## Selecting from single layers by electron affinity

The task: find, among 11 single layers, a crystal whose electron affinity equals 3.32 eV to within 0.05 eV. PBE0@PBE calculations in GPAW handle one candidate at a time. Before these calculations, r2SCAN+D3(BJ) relaxes the crystal structures. Earlier calculations give the band gap of each candidate, as the following table lists.

| candidate | band gap (eV) |
|---|---|
| GeP | 3.07 |
| BiSb3Te6 | 1.77 |
| La2GeBr2 | 1.39 |
| Ga5InTe6 | 2.82 |
| HfSe2 | 2.12 |
| In2Te5 | 2.39 |
| Hf2SeS3 | 2.50 |
| ZrHf3Se8 | 2.04 |
| As2Se3 | 3.31 |
| SnSeS | 2.41 |
| GaS | 3.96 |

For single layers, earlier results link a larger band gap mostly to a smaller electron affinity. We pick candidates with this in mind.

1. ZrHf3Se8 comes first. Its electron affinity is 4.33 eV.
2. Since the value is too high, we choose As2Se3, with a larger band gap of 3.31 eV, and obtain 3.02 eV.
3. A linear estimate from the last two results suggests a band gap of roughly 3.02 eV. The closest remaining candidate is GeP (3.07 eV), which yields 3.30 eV.

That matches the target 3.32 eV within the tolerance, and the search stops at this crystal after three runs.